### Search over pressure for the mean nearest-neighbour distance of SnPbBi2O6 (R32)

At which pressure does SnPbBi2O6 (R32) have a mean nearest-neighbour distance of 2.122 Å? Tolerance 0.001 Å. Runs use PET-OMAD-S in UPET 0.3.1. We can compute at 0, 2.5, 5 and 7.5 GPa and at no other settings.

Started at 0 GPa. Result: 2.133 Å. So far the value is too high. We know that pressure usually brings the atoms closer together. That points to 2.5 GPa, which gives 2.127 Å. From a straight line through the last two results: about 4.6 GPa. Nearest setting, 5 GPa, gives 2.122 Å. This is within the tolerance of the target. The search ends.